**Screening of crystals of space group P-43m that contain selenium with respect to formation energy**

Which of 8 crystals of space group P-43m that contain selenium has a formation energy of -0.4024 eV/atom, within 0.0200 eV/atom, was determined by calculating the formation energy of the candidates one by one with LDA in VASP. The candidates are listed below together with their known mean atomic mass.

\begin{tabular}{lr}
\hline
candidate & mean atomic mass (u) \\
\hline
Mg4Te3Se & 69.87 \\
Hg4Te3Se & 158.02 \\
Pb4Te3Se & 161.32 \\
ZnCd3Se4 & 89.81 \\
Cd4Te3Se & 113.93 \\
Hg4Se3S & 133.92 \\
Zn4Te3Se & 90.41 \\
Hg4SeS3 & 122.19 \\
\hline
\end{tabular}

For crystals of space group P-43m that contain selenium, earlier results indicate that the formation energy is mostly higher when the mean atomic mass is higher. This relation was applied in selecting the candidates. Initially, Zn4Te3Se was calculated, and its formation energy was found to be -0.4425 eV/atom. As the value was too low, Cd4Te3Se was taken next because of its higher mean atomic mass of 113.93 u. A value of -0.3930 eV/atom was obtained. Agreement within the tolerance was thereby obtained, and the search among the crystals was ended after two runs.